At which biaxial strain in the (0001) plane does GaN (wurtzite) have an in-plane stress of -4.096 GPa? A deviation of up to 0.800 GPa is accepted. The search uses PBE calculations run in the unnamed plane-wave code. Calculations can be performed at -2, -1, +1 and +2 % and at no other setting.

Run 1: +1 %. Result: 3.849 GPa. Status: the value is too high. Known relation: more stretching needs more tensile stress. Next setting: -2 %. Result: -8.665 GPa. A straight line through the last two runs reaches the target at about -0.9 %. The nearest available setting is -1 %. It gives -4.168 GPa. This matches the target of -4.096 GPa closely enough. The search ends.

Below, the runs are listed in the order in which they were carried out.

```json
[
  {"strain (%)": 1, "in-plane stress (GPa)": 3.849},
  {"strain (%)": -2, "in-plane stress (GPa)": -8.665},
  {"strain (%)": -1, "in-plane stress (GPa)": -4.168}
]
```